I searched 10 point defects in crystals that contain arsenic for a defect formation energy of 1.896 eV, allowing 0.100 eV. The calculations were made with PBE in VASP 6.6.1, one candidate after another.

For each candidate, the outward shift of the neighbours has been calculated previously and is given in the following table.

| candidate | crystal structure | defect | mean outward shift of neighbours (Å) |
|---|---|---|---|
| Ga2AsP | R3m | P-on-Ga antisite (next to 1 Ga and 3 P), cell of 28 atoms | 0.0 |
| NaCuAs | P6_3/mmc | As vacancy, cell of 23 atoms | 0.4 |
| Al3GaSbAs2P | Amm2 | Ga-on-Al antisite (next to 2 As and 2 P), cell of 32 atoms | 0.0 |
| Ag3AsS4 | P-43m | As-on-S antisite, cell of 32 atoms | 0.0 |
| Al2In3As3P2 | R3m | In-on-Al antisite (next to 3 As and 1 P), cell of 30 atoms | 0.1 |
| Al2GaAsP2 | Cm | P vacancy (site 2 of 4), cell of 23 atoms | −0.1 |
| Al2Ga2As3P | Cm | Ga-on-As antisite (site 3 of 3), cell of 32 atoms | 0.0 |
| Mg3Cu3As4 | P-43m | Mg-on-Cu antisite, cell of 40 atoms | 0.2 |
| Al7As3P4 | R3m | As vacancy (site 2 of 3), cell of 41 atoms | −0.3 |
| GaInSbAs | P3m1 | As-on-Ga antisite, cell of 36 atoms | 0.1 |

Among point defects in crystals that contain arsenic, a larger outward shift of the neighbours has mostly gone together with a lower defect formation energy in earlier results, and this guided the search.

I began with the P vacancy in Al2GaAsP2, whose defect formation energy came out as 3.617 eV.

As the value was too high, I moved to the In-on-Al antisite in Al2In3As3P2, whose outward shift of the neighbours of 0.1 Å is larger. It gave 0.525 eV.

As the value was too low, I moved to the P-on-Ga antisite in Ga2AsP, whose outward shift of the neighbours of 0.0 Å is smaller. It gave 1.956 eV.

This crystal is therefore the one sought, found after three runs.